Task: find which of 11 crystals of the CsCl type has a lattice parameter a of 4.1728 Å, within 0.0400 Å. Lattice parameter a calculated one candidate at a time with PBEsol in VASP 6.6.1.

Mean atomic mass is available for every candidate:

<table>
<tr><th>candidate</th><th>mean atomic mass (u)</th></tr>
<tr><td>NiHg</td><td>129.6</td></tr>
<tr><td>LaO</td><td>77.5</td></tr>
<tr><td>TiSi</td><td>38.0</td></tr>
<tr><td>EuS</td><td>92.0</td></tr>
<tr><td>KI</td><td>83.0</td></tr>
<tr><td>PbSe</td><td>143.1</td></tr>
<tr><td>HfGe</td><td>125.6</td></tr>
<tr><td>CsAu</td><td>164.9</td></tr>
<tr><td>TiAu</td><td>122.4</td></tr>
<tr><td>KF</td><td>29.0</td></tr>
<tr><td>BeS</td><td>20.5</td></tr>
</table>

The choice of candidates relies on earlier results for crystals of the CsCl type, in which a higher mean atomic mass has mostly come with a larger lattice parameter a.

Began with TiAu, which gives 3.2169 Å.

This is too low, so the next candidate has a higher mean atomic mass: CsAu, with 164.9 u. It gives 4.1738 Å.

This is the crystal sought. Search closed.